# Picking one of the crystals of space group Cm by its volume per atom

The goal is a volume per atom of 25.880 Å³, within 0.700 Å³, among 12 crystals of space group Cm. The candidates are calculated one by one with PET-OMat-S in UPET 0.3.1.

We already have the mean atomic mass for all candidates, and it is listed here.

```
candidate,mean atomic mass (u)
Al3Ga2InAs6,65
MgZnPb2Te4,127
Al2Ga2AsP3,45
Ti5NbC3N3,34
Al2Ga2InAs2P3,55
Sc5AlInN7,33
Si21GeSn2,37
Si3Ge5C2,47
ZnBe2CdTe4,88
Si5GeSn4,69
Si3SnPbC3,56
NaLiTiCoO4,25
```

For crystals of space group Cm, earlier results suggest that the mean atomic mass and the volume per atom mostly rise together, so those with a higher mean atomic mass tend to have a larger volume per atom. This guides the choice. The first candidate is Al2Ga2AsP3, and its volume per atom comes out as 21.518 Å³. Because the result is too low, we choose Al3Ga2InAs6 next, whose mean atomic mass of 65 u is higher. Its value is 24.563 Å³. From a straight line through the previous two points, the target should correspond to a mean atomic mass near 74 u. Si5GeSn4, with 69 u, is the closest candidate left and comes out at 26.335 Å³. This crystal therefore fulfils the search, which ends after three runs.